The aim was to find which of 12 crystals of four elements had a formation energy of -2.746 eV/atom, within 0.090 eV/atom. The formation energy was calculated for one candidate at a time with LDA in GPAW 26.7.0.

The table below lists the known mean atomic mass of each candidate.

```
candidate     structure  mean atomic mass (u)
Mg5Zn3Te2Se6         P1                 65.42
ScTaSn2O6         Fm-3m                 55.93
Ba2TiVS6          P-3m1                 56.58
Hf2NbMoN4          P3m1                 75.23
InCdS2Cl           P2/m                 65.36
Ge4Te2SeS          C2/m                 82.09
TaWCN              Pmm2                 97.70
Ge2PbTe2Se         P3m1                114.44
Ga3Au2Ir2Si3         Pm                107.18
AlGa2SbP2         I-4m2                 58.36
HfTaNbC3           I4mm                 81.40
SrTaNb2O6          Amm2                 55.04
```

The choice was guided by earlier results for crystals of four elements, in which a higher mean atomic mass mostly went with a higher formation energy.

The first candidate was Ga3Au2Ir2Si3, with a formation energy of -0.256 eV/atom. Too high, so the search moved to a lower mean atomic mass, choosing SrTaNb2O6 at 55.04 u. It gave -2.699 eV/atom. This one fell within the tolerance and was taken as the result of the search for -2.746 eV/atom.